# A search over the pressure for a chosen band gap of LiICl2 (R-3m)

At which pressure does the band gap of LiICl2 (R-3m) reach 1.420 eV, within 0.030 eV? We answer this with a series of r2SCAN+D3(BJ) calculations in VASP. Before these calculations, the structures had been relaxed with PBE+D3(BJ). Only the settings 0, 1.5, 3 and 4.5 GPa were available for the calculations, and any answer must be drawn from them.

Starting at 0 GPa, the calculation returns 1.846 eV. With the first run at a limit of the range and its value too high, the search could move in one direction only. It turned next to 3 GPa, and the result was 1.400 eV. The result falls within the tolerance, which ends the search after two runs.